Search for AlGa2N3 (Cm): at what strain along [100] under uniaxial stress is the band gap equal to 2.300 eV, within 0.010 eV? Each run is a PBEsol calculation in Quantum ESPRESSO. Runs are available only at -1.5, 0, +1.5 and +3 %.

First run: 0 %, giving 2.536 eV. That is too high. One run does not show which way to go. A second run is made at +3 %. It gives 2.306 eV. This is within the tolerance. The search ends.